### Density of PtRu9 (P-6m2) as a function of pressure

For PtRu9 (P-6m2), the question is which pressure gives a density of 12.740 g/cm³ within 0.030 g/cm³. Each run is a GFN1-xTB calculation in tblite. Calculations are available only at 0, 2.5, 5 and 10 GPa.

The first run, at 0 GPa, gives 12.593 g/cm³.

The value so far is too low. Since pressure raises the density, the next run uses 5 GPa, which gives 12.917 g/cm³.

A straight line through the last two runs reaches the target at about 2.3 GPa. The nearest available setting, 2.5 GPa, gives 12.760 g/cm³.

This value is close enough to 12.740 g/cm³, so no further runs are needed. Total: three runs.

The runs described above appear in the following table in order of execution.

| pressure (GPa) | density (g/cm³) |
|---|---|
| 0 | 12.593 |
| 5 | 12.917 |
| 2.5 | 12.760 |